Target: a mean nearest-neighbour distance of 1.577 Å ± 0.001 Å for AlB5N6 (P3m1). Setting varied: pressure. Method: PET-OMat-S in UPET. Runs are available only at 0, 3, 6 and 9 GPa.

At 9 GPa, the starting point, the result is 1.570 Å. Because pressure usually brings the atoms closer together, a value that is too low calls for a move toward 6 GPa. That run gives 1.574 Å. A straight line through the last two runs reaches the target at about 3.8 GPa. The nearest available setting, 3 GPa, gives 1.578 Å. This meets the target of 1.577 Å within the allowed deviation. No further runs are needed.

The complete set of runs, in the order they were made, appears in the table below.

```
pressure (GPa)	mean nearest-neighbour distance (Å)
9	1.570
6	1.574
3	1.578
```